# Going through films with (100) faces to match a net spin moment per atom

Here we have 9 films with (100) faces, and we want the one whose net spin moment per atom is 0.361 μB, give or take 0.080 μB. The net spin moment per atom of each candidate gets calculated with RPBE in SIESTA, one after the other. These calculations start from structures relaxed earlier with another method, namely PBEsol. The table below lists the density of states near the Fermi level of each candidate, known from earlier calculations.

```
candidate       crystal structure    film  DOS within 0.2 eV of the Fermi level (states/eV per atom)
TiNbO4(100)                 I-4m2   5.9 Å                                                       0.36
NbVO4(100)                  I-4m2   5.8 Å                                                       0.27
Mn2Fe2Co(100)                C2/m   5.7 Å                                                       1.23
Sr2NbRuO6(100)               I4/m  11.1 Å                                                       0.30
Ni4Pt(100)                   C2/m  10.8 Å                                                       1.60
Mn2Sb(100)                 P4/nmm   7.7 Å                                                       0.90
CoNiRu(100)                P2_1/m   8.7 Å                                                       1.54
VO2(100)                   rutile   9.1 Å                                                       0.38
Mn2FeSn(100)                 Ama2   6.3 Å                                                       0.93
```

So for films with (100) faces, earlier results say the density of states near the Fermi level and the net spin moment per atom mostly rise together. A higher density of states near the Fermi level tends to mean a larger net spin moment per atom, and we pick on that basis.

1. Our first calculation is for Mn2Fe2Co(100), which comes to 2.692 μB.
2. The result exceeds the target, and the search turns to a lower density of states near the Fermi level. The choice is NbVO4(100), at 0.27 states/eV per atom, which yields 0.247 μB.
3. Taking a straight line through the last two results, the target lands at a density of states near the Fermi level near 0.31 states/eV per atom, so we try Sr2NbRuO6(100), at 0.30 states/eV per atom, and get 0.100 μB.
4. So Sr2NbRuO6(100) is a step the wrong way, which tells us there's more to this than the density of states near the Fermi level. Since the value is too low, a candidate with a higher density of states near the Fermi level follows, namely VO2(100) with 0.38 states/eV per atom. The calculation gives 0.333 μB.

This is the crystal that meets 0.361 μB, and we stop.